The aim is to find the biaxial strain in the (0001) plane at which the volume per atom of Al2CS (R3m) reaches 15.48 Å³, within 0.04 Å³. Calculations with PBE in VASP are used. Calculations are available only at -3, -2, -1 and 0 %.

A first run at -3 % gives 14.97 Å³.

Because stretching a crystal usually gives it more volume, a value that is too low points to the next setting, -1 %. It gives 15.46 Å³. The result is within tolerance, which ends the search after two runs.